**Finding the pressure that gives LuAuSn (P6_3mc) a chosen density**

At which pressure does the density of LuAuSn (P6_3mc) come to 12.706 g/cm³, within 0.040 g/cm³? Calculations with MACE-MPA-0 in MACE 0.3.16 answer this. Runs are available only at the following settings: 0, 1.5, 3, 4.5 and 6 GPa.

The search starts at 3 GPa, which gives 12.269 g/cm³. At this point the value is too low. We know that pressure raises the density. Following that, the next choice is 4.5 GPa, and the result is 12.491 g/cm³. A linear estimate based on the last two runs suggests 6.0 GPa. Since 6 GPa is the nearest setting available, that is where the next run goes. It gives 12.690 g/cm³. That is within the tolerance of the target, so the search ends after three runs in total.